## AlP (NiAs type): Fermi velocity as a function of biaxial strain in the (11-20) plane

A search was made for the biaxial strain in the (11-20) plane that brought the Fermi velocity of AlP (NiAs type) to 6.138 ×10⁵ m/s, within 0.030 ×10⁵ m/s, using calculations with PBEsol in VASP 6.6.1. No settings other than -2.25, -1.5, -0.75 and 0 % could be used for the runs.

The initial setting was 0 %, for which 5.731 ×10⁵ m/s was obtained.
Since the first run already lay at an end of the range and fell below the target, the remaining choices lay on a single side. The search moved to -0.75 %, where the result was 5.930 ×10⁵ m/s.
Drawing a straight line through the two most recent results gave an estimate of about -1.53 %. At -1.5 %, the nearest setting available, the value was 6.141 ×10⁵ m/s.
This value satisfied the tolerance set for the target, and the search finished after three runs in total.